For HfSeS (P3m1), which strain along [0001] under uniaxial stress brings the volume per atom to 22.9 Å³, give or take 0.1 Å³? We find out by running PBE+D3(BJ) in VASP. Keep in mind that the runs are limited to -4.5, -3, -1.5 and 0 %.

Starting at −4.5 %, we obtain 22.0 Å³.

We are too low at the moment. Recall that stretching a crystal usually gives it more volume. Following that, we try −3 % next, which gives 22.3 Å³.

A linear estimate from the last two points puts the target near 0.0 %, so we run at 0 %, the closest setting, and get 22.9 Å³.

This is within the tolerance, and no further runs are needed.